This search goes through 10 films with (010) faces, one at a time, until one shows an ionisation energy of 6.10 eV within 0.06 eV. Method: HSE06 in VASP. Geometries come from an earlier relaxation with PBE. Earlier calculations give the band gap of every candidate:

| candidate | crystal structure | film | band gap (eV) |
|---|---|---|---|
| HfPbS3(010) | Pnma | 5.7 Å | 2.60 |
| Ga2InSb3(010) | Imm2 | 20.2 Å | 0.84 |
| Al4SbAsP2(010) | Cm | 10.1 Å | 1.34 |
| MgSiP2(010) | Pna2_1 | 12.1 Å | 2.43 |
| Ge2SnTe3(010) | Cm | 4.3 Å | 1.06 |
| Sn2Pb3S5(010) | C2/m | 4.2 Å | 2.26 |
| Si2TeC2O7(010) | – | 8 Å, Te at the surface | 2.57 |
| MgSiN2(010) | Pna2_1 | 13.0 Å | 4.21 |
| SiGe3Sn2(010) | Cm | 8.5 Å, H-capped | 1.63 |
| Lu2YSc3In3N9(010) | – | 7 Å, Lu at the surface | 2.26 |

The choice follows earlier results for films with (010) faces: those with a larger band gap mostly have a higher ionisation energy as well.

The search begins with SiGe3Sn2(010), whose ionisation energy is 5.00 eV.

That is below the target, so the next candidate should have a larger band gap: HfPbS3(010), whose band gap is 2.60 eV. It gives 6.37 eV.

The last two results give a linear estimate of about 2.41 eV for the band gap. Among the remaining crystals MgSiP2(010) is closest, at 2.43 eV. It gives 6.14 eV.

This is the crystal sought, and the search ends.